The aim is the pressure at which ZnSnAs2 (I-42d) has a density of 5.14 g/cm³, within 0.03 g/cm³. Runs with revPBE in SIESTA 5.4.2 are used to find it. Runs are available only at 0, 1.5, 3 and 6 GPa.

The run at 0 GPa comes first and gives 4.99 g/cm³. It is known that pressure raises the density. The value so far being too low, 1.5 GPa was chosen next and gave 5.15 g/cm³. This lies within the tolerance of the target, so the search ends. Interpolation between the results gives about 1.41 GPa for exactly 5.14 g/cm³.